Using PBE in SIESTA, we search for the biaxial strain in the (001) plane that gives SiO2 (rutile) a density of 4.17 g/cm³, within 0.01 g/cm³. At settings other than -3, -2, -1 and 0 %, no runs could be done.

We start at 0 %, which gives 4.10 g/cm³.

Up to this point the value was too low. It is known that stretching a crystal usually lowers its density, so the search moved to -2 % and obtained 4.22 g/cm³.

From a straight line through the last two runs, the target should be reached near -1.2 %. The run at -1 %, the nearest available setting, gives 4.16 g/cm³.

The result lies close enough to 4.17 g/cm³ to count as a match, and the search stopped here.